**Searching films with (11-20) faces for a target surface energy**

This search covers 13 films with (11-20) faces. The goal is a surface energy of 0.407 J/m², within 0.020 J/m². Each candidate is calculated in turn with MACE-MPA-0+D3(BJ) in MACE 0.3.16.

The following values of the mean nearest-neighbour distance were calculated earlier. There is one per candidate.

```
candidate,crystal structure,film,mean nearest-neighbour distance (Å)
Zn3Cd2Se2S3(11-20),R3m,4.0 Å,2.34
ZnSiN2(11-20),P3m1,4.6 Å,1.76
GaP(11-20),wurtzite,5.8 Å,2.33
ZnHgSeS(11-20),P3m1,4.1 Å,2.38
Al4GaSb5(11-20),R3m,4.3 Å,2.64
MgCd4Te2Se3(11-20),R3m,6.6 Å,2.64
MgZnPI(11-20),P3m1,6.4 Å,2.40
MgZnSe2(11-20),P3m1,4.1 Å,2.42
Ga4InP5(11-20),R3m,5.9 Å,2.35
Cd2TeSe(11-20),R3m,4.5 Å,2.65
Cd3Hg2SeS4(11-20),R3m,4.2 Å,2.50
Al3InSb3As(11-20),R3m,8.7 Å,2.58
ZnAl4As4Se(11-20),R3m,4.0 Å,2.41
```

The choice of candidate relies on earlier results for films with (11-20) faces. In those results, the surface energy is mostly lower where the mean nearest-neighbour distance is larger.

Candidate one is ZnAl4As4Se(11-20). Its calculated surface energy is 0.774 J/m².

This is too high. So a crystal with a larger mean nearest-neighbour distance is next: MgCd4Te2Se3(11-20), with 2.64 Å. It gives 0.412 J/m².

The search ends with MgCd4Te2Se3(11-20), at 0.412 J/m². It took two runs.